We seek the share of Ba replaced by Pb that brings the mean nearest-neighbour distance of BaSe (rock salt) to 3.20 Å, within 0.01 Å, using LDA calculations in Quantum ESPRESSO. Runs can be made only at 0, 25, 50, 75 and 100 %.

First run, at 100 %: 3.02 Å. The starting setting was at one end of the range, and it fell short. Hence only settings on the opposite side are left, and 75 % is tried next, giving 3.08 Å. The linear estimate is about 25 %, and the nearest setting available is 25 %. It gives 3.20 Å. This is close enough to the target, and the search ends here after three runs.